**Searching crystals that contain gallium for a target density**

For 11 crystals that contain gallium, PET-OMat-S calculations in UPET determine the density one crystal at a time until one matches 3.69 g/cm³ within 0.07 g/cm³. The following table gives the known mean atomic mass for all candidates.

| candidate | structure | mean atomic mass (u) |
|---|---|---|
| Ga3As2N | I-4m2 | 62 |
| Al2GaInAsP3 | Pmm2 | 51 |
| GaCuSiSe4 | Aem2 | 68 |
| AlGaBiP | Ima2 | 84 |
| GaAuRe2 | P4/mmm | 160 |
| GaIn2P3 | P3m1 | 65 |
| Al4GaB7N12 | P3m1 | 18 |
| GaAlN2 | Cm | 31 |
| Al3Ga2In3As2P6 | P1 | 56 |
| AlGa4As5 | R3m | 68 |
| Al2Ga2InN5 | R3m | 38 |

Among crystals that contain gallium, a higher mean atomic mass mostly goes with a higher density, according to earlier results. The search uses this to pick candidates.

AlGa4As5 comes first and gives a density of 4.75 g/cm³. That is too high, so the next candidate has a lower mean atomic mass: Al3Ga2In3As2P6, at 56 u. It gives 3.98 g/cm³. From a straight line through the last two points, the target lies at a mean atomic mass near 51 u. The nearest remaining crystal, Al2GaInAsP3 at 51 u, returns 3.70 g/cm³. That matches the target of 3.69 g/cm³ within the tolerance, and the search ends after three runs.